We search for the pressure that brings the volume per atom of Re7Mo3 (P3m1) to 14.88 Å³, with a tolerance of 0.02 Å³. Each run uses PBEsol in VASP 6.6.1. Only the settings 0, 2.5, 5, 7.5 and 10 GPa are available for runs.

At 7.5 GPa, the first calculation yields 14.56 Å³. The value so far is too low. Since pressure lowers the volume per atom, the next run uses 2.5 GPa. It gives 14.76 Å³. A straight line through the last two runs reaches the target at about -0.5 GPa. The nearest available setting is 0 GPa, which gives 14.87 Å³. This meets the target of 14.88 Å³ within the tolerance, and the search stops.